**Search among crystals of space group P4/mmm for a given effective electron mass**

This search covers 14 crystals of space group P4/mmm, and the aim is an effective electron mass of 0.08 mₑ within 0.02 mₑ. Candidates are calculated one by one with LDA in FLEUR. Structures used here come from an earlier relaxation with PBEsol.

Earlier calculations give the minimum direct gap of each candidate, as listed below.

| candidate | minimum direct gap (eV) |
|---|---|
| K3BaSe2I | 0.83 |
| Cs2TaNbO6 | 1.32 |
| K3BaSe2Br | 0.81 |
| Tl2SnPbI6 | 0.46 |
| CsPbBrCl2 | 1.47 |
| Cs3I2Br | 3.67 |
| ScAlN2 | 0.56 |
| CsRbH2 | 2.63 |
| Mg5ZnSe6 | 0.83 |
| BaSrF4 | 6.47 |
| Cs2SnPbI6 | 0.59 |
| Li2PdBr4 | 0.57 |
| NaTi2BiO6 | 2.28 |
| Sr2TiPbO6 | 1.13 |

For crystals of space group P4/mmm, earlier results point to a link: a larger minimum direct gap usually comes with a larger effective electron mass. The search uses this as a guide.

The search opens with NaTi2BiO6, which gives 0.67 mₑ.

This is too high, so a crystal with a smaller minimum direct gap is next: ScAlN2, with 0.56 eV. It gives 0.20 mₑ.

Since the result is above the target, the next candidate has a smaller minimum direct gap. The choice is Tl2SnPbI6 (0.46 eV), which gives 0.09 mₑ.

With this result, the crystal sought has been found.